Which of 14 crystals that contain tin has an electronic permittivity of 2.8, within 0.3? We calculate the electronic permittivity for one candidate at a time with PBEsol in VASP 6.6.1.

The band gap of every candidate is known from earlier calculations. The table lists them.

| candidate | structure | band gap (eV) |
|---|---|---|
| Mg4SiSnO8 | F-43m | 3.11 |
| KGaSnO4 | P6_3 | 2.28 |
| HfSnO4 | P2_1/c | 2.55 |
| HfTiSn2O8 | C2/m | 1.99 |
| TaCoSn | half-Heusler | 1.05 |
| CsRbSnCl6 | F-43m | 2.53 |
| SiSn5C6 | P31m | 1.49 |
| TiSiSn2O8 | Cmm2 | 1.93 |
| CaHfSnPbO6 | F-43m | 3.29 |
| TiSnO3 | P2_1/m | 1.98 |
| CaSnF6 | Fm-3m | 5.56 |
| Ge5SnN8 | I-4 | 1.35 |
| KLaSn2O6 | P4/mmm | 1.46 |
| SnO2 | P6_3/mmc | 1.58 |

A guide for crystals that contain tin: when the band gap is larger, the electronic permittivity is mostly lower. Earlier results show this.

We start with KGaSnO4, which gives 3.2. That is too high. So we take a crystal with a larger band gap: CsRbSnCl6, at 2.53 eV. It gives 3.0. The target was 2.8, and this crystal meets it. We stop after two runs.